At which pressure does the band gap of Al6AsP5 (P-4m2) reach 1.23 eV, within 0.01 eV? You answer this with PBEsol calculations in VASP. For this task, you pick your runs from 0, 1, 2, 3 and 4 GPa and from nothing else.

A first calculation at 0 GPa gives 1.30 eV. The first value is too high, and the setting behind it already lies at the edge of the range. The remaining candidates all lie on one side, and 2 GPa comes next. It yields 1.25 eV. A linear estimate from the last two runs points to about 2.8 GPa. You take the closest setting, 3 GPa, and get 1.23 eV. This lies within the tolerance, so the search stops.

The table below lists every run described above, in the order in which they were made.

```
pressure (GPa)  band gap (eV)
0                        1.30
2                        1.25
3                        1.23
```